## Tuning ZrTi3O8 (P2/m) to a chosen mean nearest-neighbour distance by varying the biaxial strain in the (010) plane

We want to find the biaxial strain in the (010) plane that brings the mean nearest-neighbour distance of ZrTi3O8 (P2/m) to 1.924 Å, give or take 0.002 Å, using PBEsol in Quantum ESPRESSO 7.5. Runs can be done at -3, -2, -1 and 0 %, but not at any setting in between or beyond.

We start at -1 % and get 1.953 Å. So far the value is too high. Since stretching a crystal usually moves its atoms apart, the next setting to try is -3 %, which gives 1.923 Å.

That falls close enough to 1.924 Å, and the search is done. Interpolation between the runs places exactly 1.924 Å at about -2.93 %.